The lattice parameter b of Al2Ga2SnO8 (C2/m) is to reach 3.065 Å within 0.002 Å. The share of O replaced by Cl needed is found by calculations with PBEsol in the unnamed code. Of all settings, only 0, 2.5, 4.17 and 6.25 % can be used for runs.

Run 1 at 6.25 %: 3.107 Å.
4.17 % is tried next, as the first run, made at the outermost setting, came out too high and left settings on one side only. Result: 3.095 Å.
Still short of the target after a step the right way. At 2.5 %, further on, the result is 3.084 Å.
The step helped but not enough. Continuing to 0 % gives 3.066 Å.
The search is complete after four runs, as this result lies within tolerance.

The runs described above, in order:

\begin{tabular}{lr}
\hline
share replaced (\%) & b (Å) \\
\hline
6.25 & 3.107 \\
4.17 & 3.095 \\
2.5 & 3.084 \\
0 & 3.066 \\
\hline
\end{tabular}